## Selection of a crystal by effective electron mass from crystals that contain fluorine

Among 11 crystals that contain fluorine, a crystal with an effective electron mass of 0.522 mₑ, within 0.010 mₑ, was sought by calculating the effective electron mass of one candidate after another with PBEsol in FLEUR. The crystal structures used in these calculations had previously been relaxed with r2SCAN.

Earlier calculations give the band gap for each candidate, as shown below.

```
candidate                  band gap (eV)
CsKF2 (P4/mmm)                     4.988
ZnTlF3 (cubic perovskite)          3.826
AlF3 (ReO3 type)                   7.681
La2HSe2F (P-6m2)                   1.693
PbClF (P4/nmm)                     3.306
Tl2SiF6 (Fm-3m)                    4.782
Ca2PF (P-3m1)                      0.420
CaHgF4 (P4/mmm)                    2.366
InF3 (R-3c)                        4.151
CsPbIF2 (P4/mmm)                   2.041
La2HSeSF (P3m1)                    1.776
```

In earlier results for crystals that contain fluorine, the band gap and the effective electron mass mostly rise together, and this relation guided which candidate came next. Starting with InF3, the calculation gives an effective electron mass of 0.492 mₑ. As the value is below the target, Tl2SiF6 is chosen next for its larger band gap of 4.782 eV, and it gives 0.531 mₑ. This crystal is therefore the one that was sought, and the search ended there.